The biaxial strain in the (0001) plane required for MgZnTe2 (P3m1) to have a strain normal to the plane of 1.1 %, within a tolerance of 0.1 %, is found through a series of PBEsol calculations in VASP. Runs can be carried out at -1.6, -0.8, +0.8 and +1.6 %, and at no other setting.

The opening run is made at +0.8 % and gives -0.6 %.
Physical reasoning fixes the next step. The present value is too low, and a crystal that is stretched in a plane usually gets thinner across it, so the search continues with -1.6 %, giving 1.1 %.
With the result inside the tolerance, the search is complete after two runs.